The target is a density of 12.23 g/cm³ for VCo2Ni (R-3m), within 0.20 g/cm³. To find the share of V replaced by Ta that gives it, runs with SevenNet-0 in SevenNet were made. Calculations can only be run at 0, 33.3, 66.7 and 100 %.

At 0 %, the first run gives 8.63 g/cm³. Because the opening run already used the outermost setting and came out too low, the search could move in one direction only. The next run used 33.3 %, with the result 9.84 g/cm³.

Drawing a straight line through the last two results puts the target near 99 %, so the next run is at 100 %. It gives 12.24 g/cm³. Since the result falls within the tolerance of the target, the search ends.